**Pressure required for a target volume per atom in AgAuPd2 (C2/m)**

The aim is to find the pressure at which AgAuPd2 (C2/m) has a volume per atom of 15.320 Å³, to within 0.060 Å³. Calculations were performed with EAM using LAMMPS. Results exist for the settings 0, 5, 10 and 15 GPa only. Intermediate settings were not computed.

At 15 GPa, the initial calculation yields 14.579 Å³.
As pressure lowers the volume per atom, and the value obtained so far was too low, the search continued with 10 GPa. The result was 14.912 Å³.
A straight line through the last two runs reaches the target at about 3.9 GPa. The nearest available setting is 5 GPa, which gives 15.290 Å³.
This value lies within the tolerance of the target, and the search stops after three runs.

The following table gives all runs described above, in the order in which they were made.

```
pressure (GPa)  volume per atom (Å³)
15                            14.579
10                            14.912
5                             15.290
```